### Crystals that contain indium: selection of a candidate by shear modulus

Calculations with PET-MAD-S 1.6, performed in UPET for one candidate at a time, are used to find which of 13 crystals that contain indium has a shear modulus of 8.20 GPa to within 2.00 GPa.

The candidates and their formation energy, as known from earlier calculations, are given in the table below.

```
candidate           formation energy (eV/atom)
InS (rock salt)                        −0.5803
MgTi4InC2 (P-6m2)                      −0.7080
InAlSb2 (P-4m2)                        −0.2391
NaIn5S8 (F-43m)                        −0.8727
InPd7 (Fm-3m)                          −0.2458
GaIn7As4P4 (Pmm2)                      −0.3792
Sc6GaInN8 (Fmm2)                       −1.6165
Al3Ga2InP2N4 (Cm)                      −0.5973
Al3In3Sb2AsP3 (P1)                     −0.3952
In2AuSb3 (P-3m1)                       −0.0234
La3GaIn2Pt3 (Amm2)                     −1.1089
AlIn4As5 (R3m)                         −0.4115
Y2ScInN4 (C2/m)                        −1.5291
```

Since earlier results for crystals that contain indium show a lower shear modulus mostly where the formation energy is higher, the candidates are chosen with this in view.

The first candidate is Sc6GaInN8, with a calculated shear modulus of 70.66 GPa. This is too high, so a crystal with a higher formation energy is taken next. The choice is InS, with a formation energy of −0.5803 eV/atom, and it gives 24.39 GPa. A straight line through the last two results puts the target at a formation energy of about −0.2177 eV/atom. Of the remaining candidates, InAlSb2 comes closest, at −0.2391 eV/atom, and gives 22.54 GPa. As the result exceeds the target, the next candidate should have a higher formation energy. In2AuSb3, at −0.0234 eV/atom, is chosen and yields 8.84 GPa. The search among the crystals is therefore complete, with this crystal meeting the target of 8.20 GPa.